Search over thickness of a film with (100) faces for a target mean nearest-neighbour distance in VWN2 (Imm2)

We want to know the thickness of a film with (100) faces at which VWN2 (Imm2) has a mean nearest-neighbour distance of 2.044 Å, to within 0.002 Å. The runs below were done with PBEsol in VASP. Keep in mind that runs exist for 4.2, 5.6, 7 and 8.4 Å only.

We start at 5.6 Å, which gives 2.012 Å.

Too low. Since one point says nothing about the direction, we make a second run at 4.2 Å, which gives 2.010 Å.

The value moved in the wrong direction. A run on the other side, at 7 Å, gives 2.038 Å.

The value moved toward the target, though not far enough. A run further on, at 8.4 Å, gives 2.045 Å.

The result lies within the tolerance, and no further runs are needed.